Finding the share of In replaced by Al at which InN (wurtzite) reaches a target band gap

The target for InN (wurtzite) is a band gap of 1.74 eV, within 0.20 eV. The setting to find is the share of In replaced by Al, and r2SCAN calculations in VASP are used for it. Calculations can be done at 25, 50, 87.5 and 100 % and at no other setting.

The search begins at 100 %, with a result of 4.94 eV. Too high on the first run, at the edge of the range. Only one direction is left to search. With 50 %, the result is 1.80 eV. Good enough. The search is finished.